The task is to tune the pressure for SrAl2Si2 (P-3m1) until its mean nearest-neighbour distance is 2.60 Å, give or take 0.01 Å. Each run is an LAK calculation in VASP. The available settings are 0, 1.5, 3 and 6 GPa. No other values can be run.

Starting at 3 GPa gives 2.63 Å. The value so far is too high. Since pressure usually brings the atoms closer together, the next setting is 6 GPa. It gives 2.60 Å. This is within the tolerance. The search ends after two runs.